Which of these 13 films with (100) faces has a minimum direct gap of 3.863 eV, within 0.080 eV? We calculate the minimum direct gap for one candidate at a time, using PBE in VASP.

Each candidate's mean nearest-neighbour distance is known from earlier calculations, as shown in this table:

| candidate | crystal structure | film | mean nearest-neighbour distance (Å) |
|---|---|---|---|
| KMgSb(100) | P4/nmm | 9.7 Å | 3.078 |
| GaIn2N3(100) | Cmc2_1 | 5.2 Å | 2.028 |
| Al2BN3(100) | Cmc2_1 | 4.5 Å | 1.690 |
| AlIn2As3(100) | I-4m2 | 4.3 Å | 2.534 |
| GaIn2Sb3(100) | I-4m2 | 4.6 Å | 2.751 |
| AlIn2N3(100) | Cmc2_1 | 10.3 Å | 1.980 |
| Zn4CdSe5(100) | I-4m2 | 8.2 Å | 2.457 |
| ZrTiO4(100) | C2/m | 15.6 Å | 1.950 |
| Ga2InAsP2(100) | Imm2 | 4.0 Å | 2.378 |
| Al3Ga2As5(100) | I-4m2 | 6.1 Å | 2.471 |
| TiO2(100) | rutile | 13.9 Å | 1.876 |
| NaLiC2(100) | Imm2 | 4.1 Å | 1.805 |
| Al6Sb2AsP3(100) | C2 | 18.4 Å | 2.443 |

We can use a trend seen in earlier results for films with (100) faces. Those with a larger mean nearest-neighbour distance mostly have a smaller minimum direct gap, which tells us where to look.

1. We begin with AlIn2N3(100), and the result is 0.784 eV.
2. The value is below the target. We move to a smaller mean nearest-neighbour distance and pick NaLiC2(100), with 1.805 Å, which gives 3.911 eV.

This crystal meets the target of 3.863 eV, so no more candidates need to be checked. In total the search took two runs.